Which of the crystals that contain aluminium reaches the wanted minimum direct gap?

This page follows a search among 11 crystals that contain aluminium for a minimum direct gap of 0.62 eV, within 0.10 eV. Each candidate gets its own MS2 calculation in VASP.

The following table gives the volume per atom of the candidates, taken from earlier calculations.

| candidate | structure | volume per atom (Å³) |
|---|---|---|
| Al5AgTe8 | F-43m | 27.6 |
| Sc2AlGaO6 | R3 | 10.4 |
| ScAl3N4 | P3m1 | 11.4 |
| Al3SbAsP | Cm | 24.0 |
| Al2InSb2As | P3m1 | 28.8 |
| AlSb | zinc blende | 29.4 |
| Sr2TaAlO6 | Fm-3m | 11.8 |
| AlGaAsP | R3m | 21.5 |
| Sc3AlInN5 | Cm | 11.1 |
| Al3Ga2AsP4 | Imm2 | 20.8 |
| AlGaSbAs | R3m | 25.7 |

For crystals that contain aluminium, earlier results link a larger volume per atom to a smaller minimum direct gap in most cases, and we pick candidates accordingly.

We start with AlGaSbAs, which gives 0.88 eV.

The result is too high. Next comes Al5AgTe8, whose volume per atom is larger at 27.6 Å³, and it yields 0.60 eV.

This is the crystal we look for, and no further candidates are needed.